Which of 14 films with (001) faces that contain platinum has a surface energy of 2.07 J/m², within 0.06 J/m²? Candidates are calculated one at a time with MEAM in LAMMPS 22 Jul 2025. From earlier calculations, the candidates have the following values of mean nearest-neighbour distance:

| candidate | crystal structure | film | mean nearest-neighbour distance (Å) |
|---|---|---|---|
| Cu2Pt(001) | Immm | 11.9 Å | 2.5478 |
| TiPt8(001) | I4/mmm | 7.9 Å | 2.7252 |
| AlPt(001) | P2_13 | 7.3 Å | 2.4650 |
| CoPt(001) | Pmma | 18.2 Å | 2.6123 |
| VPt2(001) | Immm | 16.9 Å | 2.6889 |
| NiPt3(001) | C2/c | 4.4 Å | 2.6376 |
| Cu4Pt(001) | Immm | 19.5 Å | 2.5388 |
| Cu5Pt(001) | P2/m | 18.7 Å | 2.5519 |
| PtMo(001) | Pmma | 19.6 Å | 2.7238 |
| Ni2Pt(001) | P2/m | 6.3 Å | 2.5065 |
| Pt2Mo(001) | Immm | 16.7 Å | 2.7109 |
| Ni3Pt(001) | C2/c | 7.3 Å | 2.4889 |
| Ni3Pt2(001) | C2/m | 8.4 Å | 2.4831 |
| Pt(001) | fcc | 5.9 Å | 2.7411 |

Within films with (001) faces that contain platinum, candidates with a larger mean nearest-neighbour distance have mostly shown a higher surface energy in earlier results, which directs the selection.

1. Starting with PtMo(001), the result is 2.15 J/m².
2. Next, with a smaller mean nearest-neighbour distance: Pt2Mo(001) (2.7109 Å), giving 2.65 J/m².
3. Pt2Mo(001) runs against the heuristic: its result lies further from the target. Other factors than mean nearest-neighbour distance matter, so the search continues. Since the value is too high, the next candidate is CoPt(001), whose mean nearest-neighbour distance is smaller (2.6123 Å). Result: 2.07 J/m².

With this crystal the target 2.07 J/m² is met, and the search ends after three runs.